Calculations with PBE+D3(BJ) in GPAW 26.7.0 are used to find at which biaxial strain in the (010) plane the minimum direct gap of Bi2Se3 (Pnma) equals 0.72 eV, within 0.02 eV. Calculations are available only at -4.5, -3, -1.5 and 0 %.

At 0 %, the first calculation gives 0.92 eV.

The search began at the end of the range of settings, where the result came out too high. This leaves settings on one side only. With −1.5 % the calculation gives 0.86 eV.

On a straight line through the last two runs, the target falls at roughly −5.0 %. The next run is therefore at −4.5 %, which gives 0.56 eV.

By a linear estimate from the last two runs, the target lies at about −2.9 %. The closest setting that can be used is −3 %, and it gives 0.71 eV.

The target is reached within the tolerance, and the search finishes here.